We want to find the pressure at which the lattice parameter a of Ga2Au (antifluorite) comes to 5.9956 Å, to within 0.0100 Å, and use MACE-MPA-0 calculations in MACE for this purpose. Runs exist for 0, 2.5, 5 and 10 GPa and for no other settings, so the question has to be answered on this grid.

The first run, at 0 GPa, gives 6.2053 Å.

As pressure usually shortens the lattice parameters, and the present value is too high, the search moves towards 2.5 GPa. With this setting we obtain 6.1363 Å.

A straight line through the last two runs reaches the target at about 7.6 GPa. The nearest setting available is 10 GPa, which gives 5.9933 Å.

With this value inside the tolerance, the search is complete after three runs.